Among 14 films that contain rhodium, the one with a maximum atomic spin moment of 3.93 μB, within 0.09 μB, was sought. The maximum atomic spin moment was calculated for one candidate at a time with LDA in SIESTA. The structures used had been relaxed beforehand with PBEsol.

The candidates are listed below together with their density of states near the Fermi level, as determined in earlier calculations.

```
candidate,crystal structure,film,DOS within 0.2 eV of the Fermi level (states/eV per atom)
Al2Fe3Rh5(110),–,"10 Å, Al at the surface",0.83
CoNiRh2(001),–,"8 Å, Ni at the surface",1.64
Co3RhRu2(100),–,"9 Å, Rh at the surface",1.50
VNi3Rh5(100),–,"8 Å, Ni at the surface",1.58
NiPtRh(0001),–,"13 Å, Rh at the surface",1.58
MnRh2Sn(110),Heusler,6.6 Å,0.74
CoRh(001),P2/m,12.6 Å,1.66
CoRh2Ru(001),–,"8 Å, Ru at the surface",1.56
Co3Rh2(0001),–,"10 Å, Rh at the surface",1.51
In2Fe3Rh5(110),–,"10 Å, In at the surface",0.76
FeRh(110),–,"10 Å, Fe at the surface",0.97
AlCo2Rh(110),Pmmm,8.4 Å,1.32
Zr2Fe3Rh5(110),–,"10 Å, Zr at the surface",1.06
CoPtRh2(001),–,"8 Å, Pt at the surface",1.44
```

In the search, use was made of the tendency, seen in earlier results for films that contain rhodium, of a higher density of states near the Fermi level to go mostly with a smaller maximum atomic spin moment.

The first candidate is Co3Rh2(0001), whose maximum atomic spin moment was calculated as 1.60 μB. Too low a result led to the choice of a crystal with a lower density of states near the Fermi level, namely In2Fe3Rh5(110) (0.76 states/eV per atom), which yielded 3.19 μB. As the value fell short of the target, MnRh2Sn(110), whose density of states near the Fermi level is lower at 0.74 states/eV per atom, was calculated next and gave 3.93 μB. This crystal was therefore identified as the one sought, after three runs.